Exercise: tuning the mean nearest-neighbour distance of ZrTiN2 (R-3m) through the biaxial strain in the (0001) plane

The mean nearest-neighbour distance of ZrTiN2 (R-3m) depends on the biaxial strain in the (0001) plane. We look for the biaxial strain in the (0001) plane at which it equals 2.1679 Å, within 0.0020 Å. All runs use PBEsol in SIESTA. The calculations are limited to the settings -1.5, 0, +1.5 and +3 %.

We begin at 0 %. The result is 2.1849 Å.

We have a value that is too high. It is known that stretching a crystal usually moves its atoms apart. That points the search toward -1.5 %. With -1.5 % we obtain 2.1681 Å.

The result agrees with the target 2.1679 Å within the tolerance. We stop after two runs.